Which strain along [001] under uniaxial stress gives the wanted volume per atom for GeSn2N4 (P2_1/m)

The question was which strain along [001] under uniaxial stress brings the volume per atom of GeSn2N4 (P2_1/m) to 15.285 Å³, give or take 0.010 Å³. I answered it with r2SCAN runs in VASP 6.6.1. The calculations can only be done at -1.5, 0, +1.5 and +3 %, so those are the values to pick from.

The starting point was 0 %, which gave 15.215 Å³. So far the value is too low. Since stretching a crystal usually gives it more volume, the next setting should be +3 %. It gives 15.351 Å³. A linear estimate from the last two runs puts the target near +1.5 %. I used +1.5 %, the closest setting available. The result was 15.284 Å³. This lies within the tolerance of the target. The search took three runs.